The aim is to find the biaxial strain in the (0001) plane at which the volume per atom of Bi3Te2Se (P3m1) equals 31.88 Å³ to within 0.03 Å³. Calculations were performed with PBE+D3(BJ) in VASP 6.6.1. Calculations are available only at -1, -0.5, 0, +0.5 and +1 %.

The initial calculation at 0 % yields 32.03 Å³. The value obtained so far is too high, and stretching a crystal usually gives it more volume. The search therefore moved to -1 %, where the result is 31.75 Å³. A straight line through the last two runs reaches the target at about -0.54 %. The nearest available setting is -0.5 %, which gives 31.89 Å³. With this result inside the tolerance, the search is complete. It required three runs.